### Selecting among crystals that contain germanium by density

This section identifies which of 9 crystals that contain germanium reaches a density of 3.9 g/cm³ to within 0.2 g/cm³. Each candidate is calculated in turn with PBEsol in GPAW.

For each candidate, the mean atomic mass is available in advance, as listed below.

| candidate | structure | mean atomic mass (u) |
|---|---|---|
| Hf2Si3Ge | C2 | 85.6 |
| Ta3Si2Ge4 | C2 | 98.8 |
| Ga4Ge2SeS | I-4 | 66.9 |
| Si2GeSn | P3m1 | 61.9 |
| Pd2Ru2Si3Ge | Pm | 71.5 |
| Si3Ge4C | P3m1 | 48.3 |
| Si3GeO8 | P321 | 23.7 |
| GeO2 | P4_32_12 | 34.9 |
| Ge9Sn | Imm2 | 77.2 |

For crystals that contain germanium, earlier results indicate that the density is mostly higher where the mean atomic mass is higher. This trend guides the search.

The calculation begins with Si2GeSn and yields 4.3 g/cm³.

The value is too high. We therefore turn to Si3Ge4C, whose mean atomic mass is lower at 48.3 u, and obtain 4.2 g/cm³.

To lower the result, we select GeO2, with a lower mean atomic mass of 34.9 u. Its value is 3.9 g/cm³.

With a result matching 3.9 g/cm³, this crystal is the one sought, identified after three runs.